Target: a density of 10.096 g/cm³, within 0.300 g/cm³. The candidates are 12 crystals that contain carbon. Their density is calculated one by one with LDA in ABINIT 10.8.3.

The mean atomic mass of every candidate is already known. It is listed below.

| candidate | mean atomic mass (u) |
|---|---|
| Al2CO (P-6m2) | 20.49 |
| TiVC2 (P4/mmm) | 30.71 |
| SiC (Imm2) | 20.05 |
| Mo3P2C (R32) | 60.30 |
| Si7C (P-4m2) | 26.08 |
| NbC (rock salt) | 52.46 |
| Zr2PC (R-3m) | 56.36 |
| Zr2CN (R-3m) | 52.12 |
| TiNbC2 (P4/mmm) | 41.20 |
| ZrMoC2 (P-6m2) | 52.80 |
| HfMoC2 (P-3m1) | 74.62 |
| SiC7 (P-43m) | 14.02 |

The candidates are crystals that contain carbon. For such crystals that contain carbon, earlier results link a higher mean atomic mass with a higher density in most cases. The choice relies on this link. First candidate: Si7C. The calculation gives 2.569 g/cm³. That is too low. The next candidate has a higher mean atomic mass. It is HfMoC2, with a mean atomic mass of 74.62 u. It gives 10.891 g/cm³. The result is too high. Next comes Zr2PC, with a lower mean atomic mass of 56.36 u. Its value is 6.247 g/cm³. The result is below the target. So a crystal with a higher mean atomic mass comes next: Mo3P2C, at 60.30 u. It yields 7.919 g/cm³. No crystal was found. By the guiding rule, the mean atomic mass should lie between 60.30 u and 74.62 u. None of the remaining candidates has a mean atomic mass in that window. The nearest value was 10.891 g/cm³, for HfMoC2. The target was 10.096 g/cm³.